The aim is to identify the biaxial strain in the (10-10) plane for which MgCd2S3 (P6_3mc) exhibits a density of 3.94 g/cm³ within 0.01 g/cm³. The calculations employ PET-MAD-S 1.6 as implemented in UPET. Calculations could be carried out only at -2, -1, 0, +1 and +2 %.

We begin at 0 %, which gives 3.91 g/cm³. The current value is too low. As stretching a crystal usually lowers its density, the appropriate next setting is -2 %, for which the calculation returned 3.98 g/cm³. A linear estimate based on the last two runs places the target near -0.9 %. The closest available setting is -1 %, which yields 3.94 g/cm³. This falls within the tolerance, and the search is accordingly concluded.

The following table summarises all runs in the order in which they were performed.

| strain (%) | density (g/cm³) |
|---|---|
| 0 | 3.91 |
| -2 | 3.98 |
| -1 | 3.94 |